The task is to find which of 11 crystals of four elements has a formation energy of −3.028 eV/atom, to within 0.090 eV/atom. Calculations with SevenNet-0 in SevenNet give the formation energy of one candidate at a time.

Previous calculations fix the mean nearest-neighbour distance of every candidate. The table below gathers these results.

| candidate | structure | mean nearest-neighbour distance (Å) |
|---|---|---|
| CaZr2PbO6 | R3m | 2.1214 |
| CaTa4Sn3O14 | R-3m | 2.0826 |
| HfZn2SiO6 | P2_1/c | 1.8830 |
| PdIrSiGe | Pm | 2.4439 |
| YScP2O8 | I-4m2 | 1.6737 |
| Li2Cu2TeO6 | C2/m | 1.9873 |
| HgPbTeSe | R3m | 2.8509 |
| MgZnSiSe4 | C2/m | 2.4048 |
| MnFeMo4B4 | P4/m | 2.1506 |
| Na3Li2ReO6 | C2 | 2.0384 |
| MgCdTeS | R3m | 2.5733 |

The search draws on a trend among crystals of four elements: in earlier results, those with a larger mean nearest-neighbour distance mostly show a higher formation energy.

First in line is Na3Li2ReO6, with a calculated formation energy of −1.825 eV/atom. That is too high, so the next candidate has a smaller mean nearest-neighbour distance: YScP2O8, at 1.6737 Å. It gives −2.987 eV/atom. The search therefore ends with this crystal, after two runs.